The search concerns 10 crystals of space group P3m1, of which one with a minimum optical phonon frequency of 146 cm⁻¹ (within 3 cm⁻¹) is wanted. Each minimum optical phonon frequency is calculated separately with r2SCAN in GPAW 26.7.0. The candidates are listed below together with their mean nearest-neighbour distance, taken from earlier calculations.

```
candidate,mean nearest-neighbour distance (Å)
VGe2B,2.2001
Si4SnC5,1.9010
MgSiAs2,2.3782
Si3Ge,2.3739
NaLi5Bi2,2.8445
Zn2HgTe2S,2.5298
Al2AsP,2.3992
Zn3HgTe4,2.6654
ScAlAs2,2.5054
Mg3HgSe2S2,2.5052
```

For crystals of space group P3m1, a larger mean nearest-neighbour distance has mostly been found together with a lower minimum optical phonon frequency. The next candidate is chosen on this basis. A minimum optical phonon frequency of 39 cm⁻¹ is obtained for the first candidate, NaLi5Bi2. Too low a value is obtained, so the search moves to a smaller mean nearest-neighbour distance. For VGe2B, with 2.2001 Å, the result is 145 cm⁻¹. This crystal is therefore the one sought, and the search is ended.